# Biaxial strain in the (11-20) plane required for a target minimum direct gap in AlGa2P3 (P3m1)

Calculations with PBE in Quantum ESPRESSO determine the biaxial strain in the (11-20) plane at which AlGa2P3 (P3m1) has a minimum direct gap of 1.783 eV, to within 0.003 eV. The available settings are limited to -1, -0.5, 0, +0.5 and +1 %.

First run, at 0 %: 1.759 eV.

The result falls short of the target, but one point does not fix the direction. Second run at -1 %: 1.783 eV.

The target is 1.783 eV, and this result is within tolerance. The search ends after two runs.